This brief searches 12 crystals of space group I-4 for a band gap of 2.254 eV within 0.090 eV. Candidates are calculated one by one with LDA in GPAW. The crystal structures had been relaxed beforehand with r2SCAN.

The table gives the known mean atomic mass for every candidate.

| candidate | mean atomic mass (u) |
|---|---|
| Si4Ge5Sn | 59.4 |
| ZrGe5Pb4 | 128.3 |
| CdCu2GeTe4 | 102.8 |
| AlAg2BS4 | 47.7 |
| HfSiGeSnO8 | 43.8 |
| In2CdTe4 | 121.8 |
| ZnGa2S4 | 47.6 |
| InAsS4 | 53.0 |
| SiSnPb2As4 | 107.6 |
| ZnCu2GeTe4 | 96.9 |
| ZnCuAgGeS4 | 54.7 |
| HfGe5Pb4 | 137.0 |

Earlier results for crystals of space group I-4 show that those with a higher mean atomic mass mostly have a smaller band gap, which guides the choice.

1. The first candidate is ZnCuAgGeS4, with a band gap of 0.265 eV.
2. As the value is below the target, HfSiGeSnO8 is chosen next for its lower mean atomic mass of 43.8 u. It yields 2.538 eV.
3. A linear estimate from the last two results places the target near a mean atomic mass of 45.2 u. The closest remaining candidate is ZnGa2S4, at 47.6 u, which gives 2.202 eV.

The result is close enough to the target, and the search among crystals stops here.